We calculate the minimum direct gap of 11 crystals of two elements one by one with MS2 in VASP 6.6.1 until one reaches 5.4 eV within 0.2 eV. Before these calculations, the crystal structures are relaxed with r2SCAN.

The mean atomic mass of each candidate is already known and appears in the following table.

```
candidate  structure  mean atomic mass (u)
V2O5            Pmmn                 25.98
RbCl       rock salt                 60.46
CdSe        wurtzite                 95.69
AlN         P6_3/mmc                 20.49
ZrO2            Pnma                 41.07
Ta2O5           Cmmm                 63.13
Si2Ge           P3m1                 42.93
SnS2           I-42d                 60.94
NiF2          rutile                 32.23
Al2O3           C2/m                 20.39
Sr2Si           Pnma                 67.78
```

For crystals of two elements, earlier results link a higher mean atomic mass to a mostly smaller minimum direct gap, and the search relies on this link.

We begin with SnS2, which gives 2.4 eV. Since the result is too low, the next candidate has a lower mean atomic mass. We choose Al2O3 (20.39 u) and obtain 5.4 eV. This crystal meets the target of 5.4 eV, and the search stops.